Finding the strain along [1-100] under uniaxial stress that gives YSc2N3 (P-3m1) the wanted transverse strain

Here's the question: at which strain along [1-100] under uniaxial stress does the transverse strain of YSc2N3 (P-3m1) reach -0.29 %, to within 0.03 %? We answer it with PBEsol calculations in SIESTA 5.4.2. The runs available to us cover -1.6, -0.8, +0.8 and +1.6 %, and nothing in between.

First we try +0.8 %, which gives -0.15 %. We are too high at this point. The physics helps here: a crystal that is stretched in one direction usually shrinks across it. So we move to +1.6 %, and that gives -0.30 %.

So we are within the tolerance of the target and can stop here. An interpolation between the runs gives about +1.547 % as the setting for exactly -0.29 %.